This problem asks for the biaxial strain in the (001) plane that brings the minimum direct gap of Zn2Al3GaO8 (Cm) to 2.248 eV, within 0.006 eV. Each run is a PBEsol+D3(BJ) calculation in SIESTA 5.4.2. The geometries used here come from a relaxation carried out beforehand with PBE. Calculations can be carried out only at the following settings: -1.5, -0.75, 0, +0.75 and +1.5 %.

A first run is made at 0 %. It gives 2.231 eV. The value is too low, and with only one run the direction is undetermined. The second run, at +0.75 %, gives 2.152 eV.

Since the last step went the wrong way, -1.5 %, on the opposite side, is tried next. The result is 2.292 eV. A straight line through the last two runs reaches the target at about -0.79 %. The nearest available setting is -0.75 %, which gives 2.263 eV. The target of 2.248 eV lies between the results for -0.75 % and 0 %, which are neighbouring settings, but neither result is within the tolerance. The closer of the two is -0.75 %, with 2.263 eV. A straight line between the two results reaches the target at about -0.40 %.